**Screening crystals that contain zirconium for a wanted band gap**

Among 13 crystals that contain zirconium, the goal is a band gap of 2.734 eV, within 0.200 eV. Candidates are calculated individually with rSCAN using GPAW. All structures used here come from an earlier relaxation with PBEsol.

The mean atomic mass is already known for every candidate, as listed below.

| candidate | mean atomic mass (u) |
|---|---|
| Zr6TiTe2 (P-62m) | 94.49 |
| SrZrAl2O6 (P4/mmm) | 32.88 |
| ZrHf2TiSe8 (I-42m) | 93.99 |
| ZrAgGe (I4/mmm) | 90.57 |
| ZrO2 (P4_2/nmc) | 41.07 |
| ZrTiN2 (R-3m) | 41.78 |
| Ca2ZrSnO6 (Fm-3m) | 38.61 |
| BaLu2Zr (P-6m2) | 144.62 |
| ZrHfSi2O8 (I-4m2) | 37.82 |
| ZrHfPb2O6 (Fm-3m) | 78.01 |
| Zr2Hf2TeSe3S4 (P1) | 86.02 |
| Ca2ZrTiO6 (P4/mmm) | 31.52 |
| ZrPtGe2 (Pmn2_1) | 107.89 |

Earlier results show that, for crystals that contain zirconium, those with a higher mean atomic mass mostly have a smaller band gap. The choice of candidates follows this.

Starting with SrZrAl2O6, the calculated band gap is 2.138 eV. That is too low, so the next candidate should have a lower mean atomic mass: Ca2ZrTiO6, with 31.52 u. It gives 2.900 eV. So this is the one, and the search ends after two runs.